This section determines the strain along [110] under uniaxial stress at which the density of SrTiO3 (cubic perovskite) reaches 5.00 g/cm³, within 0.01 g/cm³. The question is answered by calculations with MACE-MPA-0 in MACE. The set of permitted settings comprises -2.4, -1.2, 0, +1.2 and +2.4 % and nothing beyond these.

The first run, at 0 %, gives 4.97 g/cm³. The result so far is too low. The relation that stretching a crystal usually lowers its density determines the side on which the search continues, and the calculation at -2.4 % yields 5.03 g/cm³. The last two runs, joined by a straight line, indicate the target at roughly -1.2 %. The closest setting that can be used is -1.2 %, where the result is 5.00 g/cm³. The result is therefore close enough to the target of 5.00 g/cm³, and the search ends after three runs.